Screening crystals of two elements by mean nearest-neighbour distance

The task is to pick from 11 crystals of two elements the one whose mean nearest-neighbour distance is 2.1038 Å, to within 0.0400 Å. Each candidate in turn is calculated with MACE-MPA-0, using MACE. We already have the mean atomic mass for all candidates. The table lists it.

```json
[
  {"candidate": "GeO2 (P4_2/mnm)", "mean atomic mass (u)": 34.88},
  {"candidate": "InBi5 (P-62m)", "mean atomic mass (u)": 193.29},
  {"candidate": "SmS (rock salt)", "mean atomic mass (u)": 91.21},
  {"candidate": "TcW3 (Pm-3n)", "mean atomic mass (u)": 162.13},
  {"candidate": "WO3 (P2_1/c)", "mean atomic mass (u)": 57.96},
  {"candidate": "SiO2 (P6_422)", "mean atomic mass (u)": 20.03},
  {"candidate": "NbIr3 (P6_3/mmc)", "mean atomic mass (u)": 167.39},
  {"candidate": "VGe2 (Pnma)", "mean atomic mass (u)": 65.40},
  {"candidate": "Mo2C (Pbcn)", "mean atomic mass (u)": 67.97},
  {"candidate": "W3Mo (Cmcm)", "mean atomic mass (u)": 161.87},
  {"candidate": "Ta3W4 (I4mm)", "mean atomic mass (u)": 182.60}
]
```

Among crystals of two elements, those with a higher mean atomic mass mostly have a larger mean nearest-neighbour distance, according to earlier results. The search follows this.

Ta3W4 is tried first. Its mean nearest-neighbour distance is 2.7133 Å.

Since the value is too high, the next candidate has a lower mean atomic mass. That is SmS, with 91.21 u. Its result is 2.8350 Å.

SmS breaks the rule, since its result moved away from the target. The mean atomic mass alone does not decide. We continue. Since the value is too high, the next candidate has a lower mean atomic mass. That is SiO2, with 20.03 u. Its result is 1.6222 Å.

With a straight line through the last two results, we expect the target near a mean atomic mass of 48.30 u. We take WO3 (57.96 u) and get 1.8744 Å.

That is too low. So we take a crystal with a higher mean atomic mass: Mo2C, at 67.97 u. It gives 2.1008 Å.

That matches the target of 2.1038 Å. The search ends here.